The question here is at which pressure the mean nearest-neighbour distance of Ru (hcp) reaches 2.623 Å, within 0.001 Å. Calculations with PET-OMAD-S in UPET are used to answer it. Calculations are available only at the following settings: 0, 3, 6 and 9 GPa.

The first run, at 6 GPa, gives 2.616 Å. With the result too low, we can rely on a simple physical fact: pressure usually brings the atoms closer together. The setting that this suggests next is 3 GPa, and it gives 2.623 Å. With that, the target is met within the tolerance, and the search ends.